Exercise: search 9 crystals that contain tantalum for a formation energy of 0.364 eV/atom. The tolerance is 0.090 eV/atom. We calculate one candidate at a time with PBE in CP2K. Earlier calculations provide one number per candidate, the mean nearest-neighbour distance. The table shows them.

```
candidate   structure  mean nearest-neighbour distance (Å)
Li2TiTa          Pmm2                                2.735
HfTa2C3         P-3m1                                2.244
SrCaTa2O6      P4/mmm                                2.173
TaNb3As2P2       Pmm2                                2.580
TaWSi3Ge         Amm2                                2.663
TaWSi4           Cmmm                                2.662
Ta2Nb2CN3        C2/m                                2.202
Ta2Nb4C3N3         Pm                                2.234
BaTaNO2        P4/mmm                                2.233
```

For crystals that contain tantalum, earlier results link the mean nearest-neighbour distance to the formation energy. A larger mean nearest-neighbour distance mostly comes with a higher formation energy. The search follows this trend. First we take SrCaTa2O6. Its formation energy is −2.897 eV/atom. The last result lies below the target. We pick Li2TiTa, since its mean nearest-neighbour distance of 2.735 Å is larger. Its result is 0.332 eV/atom. The tolerance is met. We have found the crystal after two runs.